At which pressure does the minimum direct gap of Rb3SbBr6 (Fm-3m) reach 2.974 eV, within 0.009 eV? To answer this, calculations with r2SCAN in GPAW 26.7.0 are run at several settings. The settings available for the runs are limited to 0, 1.5, 3 and 6 GPa.

The search opens with a run at 0 GPa, and the result is 3.157 eV.
With the first setting at the end of the range giving a value that is too high, there is only one direction left in which to look. The search therefore continues with 1.5 GPa, which yields 3.120 eV.
The linear estimate based on the two most recent runs is about 7.4 GPa. Since 6 GPa is the nearest setting available, we calculate there and find 2.978 eV.
That is within the tolerance around the target of 2.974 eV, which brings the search to an end.